# Determination of the biaxial strain in the (001) plane at which YNiBi (half-Heusler) attains a specified density

The density of YNiBi (half-Heusler) is to be brought to 8.798 g/cm³, within 0.030 g/cm³, by adjusting the biaxial strain in the (001) plane. Each run is a PBEsol calculation in VASP. Results can be obtained at -2, -1, 0, +1 and +2 % and at no other setting.

The search begins at 0 %, which gives 9.079 g/cm³. The last value was too high, and stretching a crystal usually lowers its density. Accordingly, +2 % is tried next and yields 8.803 g/cm³. The result meets the target within the tolerance, and the search stops here, after two runs.